Finding the biaxial strain in the (0001) plane that gives SiO2 (P3_221) the wanted electronic permittivity

Question for this entry: at which biaxial strain in the (0001) plane does the electronic permittivity of SiO2 (P3_221) come to 2.55 (within 0.01)? I answer it with PBEsol runs in VASP. I can only run the calculations at -2.4, -1.2, 0, +1.2 and +2.4 %.

The first run, at +1.2 %, gives 2.45. The value is below the target. To find out which way to move, I ran +2.4 %, which gives 2.42. The linear estimate from the last two runs is about −2.8 %. I used −2.4 %, the closest setting, and got 2.55. Close enough to 2.55. Search done.

Below is each run I described above, listed in the order of running.

| strain (%) | electronic relative permittivity |
|---|---|
| 1.2 | 2.45 |
| 2.4 | 2.42 |
| −2.4 | 2.55 |